We look for the biaxial strain in the (0001) plane at which Ga6AsP5 (P3m1) has a density of 4.26 g/cm³, within 0.01 g/cm³. The runs use PET-OMAD-S in UPET. Only the following settings are available for calculation: -1, 0, +1 and +2 %.

Starting at 0 % gives 4.37 g/cm³. The current result is too high. It is known that stretching a crystal usually lowers its density. The search therefore moves to +1 %, which yields 4.30 g/cm³. From the last two runs, a straight line puts the target near +1.6 %. Taking the closest setting, +2 %, gives 4.23 g/cm³. No setting meets the tolerance. The target 4.26 g/cm³ lies between the results for +1 % and +2 %, which are neighbours, but neither result is close enough. The closest is +2 %, with 4.23 g/cm³. A straight line between the two results reaches the target at about +1.6 %.